This section searches 13 crystals that contain hafnium for one with a maximum zone-centre phonon frequency without LO shift of 939.6 cm⁻¹, within 10.0 cm⁻¹, calculating one candidate at a time with PBEsol in the unnamed code. Known values of mean atomic mass for all candidates:

```
candidate  structure  mean atomic mass (u)
ZrHfTi2O8       Pmm2                 41.12
HfGe2SnO6     P4/mmm                 53.85
Hf2NbMoN4      I-4m2                 75.23
Lu2Hf2O7       Fd-3m                 74.45
HfTa2CN2        P3m1                 96.74
Hf2PC          P-3m1                 99.99
ZrHf2CN2        P3m1                 81.37
HfTaCu2        P-6m2                121.63
HfSiGeN4          Cm                 47.89
Hf2TaN          Cmmm                137.98
HfNbCN        I4_1md                 74.35
HfTiO4            Pc                 48.39
HfGeSn2O8         Pm                 51.38
```

Since earlier results for crystals that contain hafnium show a lower maximum zone-centre phonon frequency without LO shift mostly where the mean atomic mass is higher, the candidates are chosen with this in mind.

A first calculation, for ZrHf2CN2, yields a maximum zone-centre phonon frequency without LO shift of 603.9 cm⁻¹.

For HfSiGeN4, chosen for its lower mean atomic mass of 47.89 u after a result that was too low, the calculation gives 943.5 cm⁻¹.

After two runs, HfSiGeN4 gives 943.5 cm⁻¹, which meets the target.